## Matching a target effective electron mass within a set of crystals that contain phosphorus

The question is which of 11 crystals that contain phosphorus reaches an effective electron mass of 0.156 mₑ within 0.030 mₑ. Calculations with r2SCAN in VASP 6.6.1 address one candidate at a time.

The table below lists the band gap of every candidate, taken from earlier calculations.

| candidate | structure | band gap (eV) |
|---|---|---|
| BaPH | R3m | 1.08 |
| SrMg2AsP | P4mm | 2.01 |
| Y2AsPO8 | I-4m2 | 5.12 |
| Al8SbAs4PN2 | Fmm2 | 0.82 |
| KInP2S7 | C2 | 2.54 |
| Ga2In2SbAsP2 | Pm | 0.32 |
| Al2GaAs2P | I-4m2 | 1.72 |
| NbPO5 | C2/c | 3.36 |
| In4AsP3 | I-42m | 0.79 |
| Al2GaInSbP3 | P1 | 1.06 |
| Li4CdP2 | R-3m | 0.88 |

Among crystals that contain phosphorus, a larger band gap mostly goes with a larger effective electron mass, according to earlier results. The search uses this.

1. Y2AsPO8 is calculated first: 0.644 mₑ.
2. A candidate with a smaller band gap should bring the value down. The next one is NbPO5, whose band gap is 3.36 eV, and it gives 0.901 mₑ.
3. Against the rule of thumb, NbPO5 lies further from the target. So band gap does not decide alone. The search goes on. A candidate with a smaller band gap should bring the value down. The next one is Li4CdP2, whose band gap is 0.88 eV, and it gives 0.505 mₑ.
4. Above target. In4AsP3, whose band gap is smaller at 0.79 eV, gives 0.056 mₑ.
5. That is too low. Next comes a crystal with a larger band gap: Al8SbAs4PN2, at 0.82 eV. It gives 0.167 mₑ.

With a target of 0.156 mₑ, this crystal meets the criterion, and no further crystals are needed.